The aim of this search is to find the strain along [0001] under uniaxial stress at which the density of TaCrWC (P-3m1) reaches 13.965 g/cm³, within 0.020 g/cm³. The question is answered with LDA calculations in VASP. Only the settings -2.4, -1.2, 0, +1.2 and +2.4 % are available for the runs.

The initial run is made at -1.2 % and gives 14.181 g/cm³. Stretching a crystal usually lowers its density, as is known from physics. With the current value too high, this fixes the side on which the next setting lies, and 0 % was therefore run. Its result was 14.096 g/cm³. A straight line through the last two results reaches the target at about +1.8 %. The nearest available setting is +2.4 %, which gives 13.924 g/cm³. With the target somewhere between the values at 0 % and +2.4 %, the search continues at +1.2 %, where the result is 14.011 g/cm³. The target of 13.965 g/cm³ lies between the results for +1.2 % and +2.4 %, which are neighbouring settings, yet neither result falls within the tolerance. The closest is +2.4 %, with 13.924 g/cm³. A straight line between the two results reaches the target at about +1.8 %.

Each of the runs mentioned above is listed in the table that follows, in the order of calculation.

| strain (%) | density (g/cm³) |
|---|---|
| -1.2 | 14.181 |
| 0 | 14.096 |
| 2.4 | 13.924 |
| 1.2 | 14.011 |